# Finding the biaxial strain in the (0001) plane that gives Os (hcp) a set Fermi velocity

The task is to set the biaxial strain in the (0001) plane so that the Fermi velocity of Os (hcp) is 8.04 ×10⁵ m/s, give or take 0.01 ×10⁵ m/s. We use r2SCAN calculations in the unnamed plane-wave code. Only the following settings are possible for the runs: 0, +0.75, +1.5 and +2.25 %.

At +2.25 %, the first run gives 7.93 ×10⁵ m/s.

The search started at one end of the range, and the result was too low. That leaves only the settings on one side. I chose +0.75 % for the next run. The result was 8.13 ×10⁵ m/s.

A straight line through the last two runs reaches the target at about +1.43 %. The nearest setting we can use is +1.5 %. It gives 8.04 ×10⁵ m/s.

This result is within the tolerance. The search took three runs in total.